At which pressure does the mean nearest-neighbour distance of LaScNiO4 (I4mm) reach 1.965 Å, within 0.001 Å? We answer this with PBEsol calculations in VASP. Calculations are available only at 0, 2, 4 and 6 GPa.

The run at 0 GPa returns 1.975 Å. Because pressure usually brings the atoms closer together, a value that is too high points to 2 GPa. It gives 1.971 Å. The last step did not go far enough. The next run, at 4 GPa, gives 1.968 Å. A straight line through the last two runs reaches the target at about 6.0 GPa. The nearest available setting, 6 GPa, gives 1.964 Å. The result lies within tolerance, so the search stops after four runs.